The target was a Fermi velocity of 3.13 ×10⁵ m/s, within 0.10 ×10⁵ m/s, and the candidates were 9 crystals that contain molybdenum. I calculated them one at a time with r2SCAN in GPAW 26.7.0. The crystal structures had been relaxed with LDA before these calculations. For every candidate the mean atomic mass was already available, as listed below.

```json
[
  {"candidate": "TiMo", "structure": "Cmmm", "mean atomic mass (u)": 71.9},
  {"candidate": "TiMo", "structure": "Cmme", "mean atomic mass (u)": 71.9},
  {"candidate": "TiMo", "structure": "R-3m", "mean atomic mass (u)": 71.9},
  {"candidate": "TiAlMo2", "structure": "Heusler", "mean atomic mass (u)": 66.7},
  {"candidate": "IrMo", "structure": "WC type", "mean atomic mass (u)": 144.1},
  {"candidate": "Ta3Mo", "structure": "P4/mmm", "mean atomic mass (u)": 159.7},
  {"candidate": "NiMoSi", "structure": "half-Heusler", "mean atomic mass (u)": 60.9},
  {"candidate": "TiMo", "structure": "CsCl type", "mean atomic mass (u)": 71.9},
  {"candidate": "AgMo", "structure": "WC type", "mean atomic mass (u)": 101.9}
]
```

In earlier results for crystals that contain molybdenum, the Fermi velocity was mostly higher when the mean atomic mass was higher, which I used to pick the next candidate.

The first candidate was IrMo, and its Fermi velocity came out as 6.09 ×10⁵ m/s. Since the value was too high, I went for TiMo (Cmmm), with a lower mean atomic mass of 71.9 u. It came out at 5.07 ×10⁵ m/s. Too high, so I moved to a lower mean atomic mass and tried NiMoSi, whose mean atomic mass is 60.9 u. The result was 1.97 ×10⁵ m/s. From a linear estimate based on the last two results, the target corresponded to a mean atomic mass of roughly 65.0 u. The closest remaining candidate was TiAlMo2, at 66.7 u, which gave 3.20 ×10⁵ m/s. Since that was close enough to 3.13 ×10⁵ m/s, this crystal was the one sought.